Adjusting biaxial strain in the (001) plane to set the density of PtGe (Pnma)

The aim was a density of 13.555 g/cm³ for PtGe (Pnma), with a tolerance of 0.010 g/cm³, reached by varying the biaxial strain in the (001) plane. All runs were done in GPAW 26.7.0 at the PBEsol level. Runs were available for -0.8, 0, +0.8 and +1.6 %, and only for these.

The run at -0.8 % came first and yielded 13.842 g/cm³. 0 % was run next and gave 13.748 g/cm³. It lay on the side indicated by physics, since stretching a crystal usually lowers its density and the value so far had been too high. Taking a straight line through the previous two runs, the target lay at about +1.64 %. +1.6 % was the nearest setting available and gave 13.549 g/cm³. This was within the tolerance, and the search ended after three runs.

The runs described above are listed below in the order in which they were carried out.

\begin{tabular}{lr}
\hline
strain (\%) & density (g/cm³) \\
\hline
-0.8 & 13.842 \\
0 & 13.748 \\
1.6 & 13.549 \\
\hline
\end{tabular}